### Memo: share of Se replaced by I needed to reach a target lattice parameter a for ZrSn3Se8 (P-3m1)

Question: at which share of Se replaced by I does the lattice parameter a of ZrSn3Se8 (P-3m1) reach 7.6596 Å, within 0.0050 Å? Calculations with PBE+D3(BJ) in GPAW are used to answer it. Only the following settings can be checked: 0, 4.17, 6.25 and 12.5 %.

At 12.5 %, the starting point, the result is 7.7391 Å.

The first run used the setting at one end of the range, and its value came out too high. Only settings on one side remain, so 4.17 % is next. It gives 7.6626 Å.

This lies within tolerance of the target of 7.6596 Å, and the search ends after two runs.